## Searching crystals that contain cobalt for a target mean nearest-neighbour distance

We search 12 crystals that contain cobalt for a mean nearest-neighbour distance of 2.4136 Å, with a tolerance of 0.0200 Å. Candidates are calculated one by one using PET-OMat-S in UPET.

The following table gives the known mean atomic mass for each candidate.

| candidate | structure | mean atomic mass (u) |
|---|---|---|
| CoIrW6 | Pm-3 | 169 |
| ZrCo6Si2Ge4 | P-6m2 | 61 |
| Al2CoCu | P2_1 | 44 |
| CoCu2GeTe4 | I-42m | 96 |
| MgCo3Ni3Sn6 | Cmm2 | 84 |
| NaCoF3 | Cmcm | 28 |
| Al5CoAg2 | P-3m1 | 51 |
| MgCr4CoO8 | F-43m | 30 |
| CoNiMoSi3 | R3m | 50 |
| Ta4Co6CuAg | Cm | 104 |
| MnCoPt2 | Pmmm | 126 |
| Mn3Co2RuGe6 | Cmmm | 68 |

For crystals that contain cobalt, earlier results link a higher mean atomic mass to a larger mean nearest-neighbour distance in most cases. The choice of candidates follows this rule.

For Mn3Co2RuGe6, the first candidate, the calculation gives 2.4698 Å.

The result exceeds the target. We pick a crystal with a lower mean atomic mass, ZrCo6Si2Ge4 at 61 u, and obtain 2.4190 Å.

With this result the target of 2.4136 Å is met, and the search among the crystals is complete.